We're looking through 13 crystals that contain nitrogen for a bulk modulus of 124 GPa, with a tolerance of 10 GPa. The bulk modulus of each candidate is calculated with MACE-MPA-0 in MACE as we go.

Here is the formation energy for every candidate, taken from earlier calculations:

| candidate | formation energy (eV/atom) |
|---|---|
| LuAl2N3 (Immm) | -1.321 |
| ZrNbVN3 (I4mm) | -1.223 |
| Al3In2As4N (Cm) | -0.335 |
| Y3Sc2GaN6 (C2/m) | -1.411 |
| AlWN2 (P3m1) | -0.690 |
| In5As4N (R3m) | -0.064 |
| Ta3Nb5N8 (P3m1) | -1.092 |
| CrFeCo2N4 (Cm) | -0.113 |
| Zn2AlPN4 (I-4) | -0.698 |
| ZrAlN (P31m) | -0.813 |
| TiMo3N4 (P-6m2) | -0.684 |
| YAlN2 (R-3m) | -1.280 |
| ScAlIn4N6 (Cm) | -0.467 |

Earlier results for crystals that contain nitrogen show that those with a higher formation energy mostly have a lower bulk modulus, so we use that to choose. Our first calculation is for YAlN2, which comes to 186 GPa. The value is too high. A crystal with a higher formation energy is taken next, Ta3Nb5N8 (-1.092 eV/atom), and gives 405 GPa. So Ta3Nb5N8 is a step the wrong way, which tells us there's more to this than the formation energy. With the result too high, In5As4N follows, having a higher formation energy of -0.064 eV/atom. It gives 59 GPa. A linear estimate from the last two results suggests a formation energy of roughly -0.257 eV/atom. The nearest remaining candidate is Al3In2As4N, with -0.335 eV/atom, and it gives 74 GPa. This undershoots. The search turns to ScAlIn4N6, whose formation energy is lower at -0.467 eV/atom. The result is 121 GPa. So the search is over, since this crystal is the one being looked for.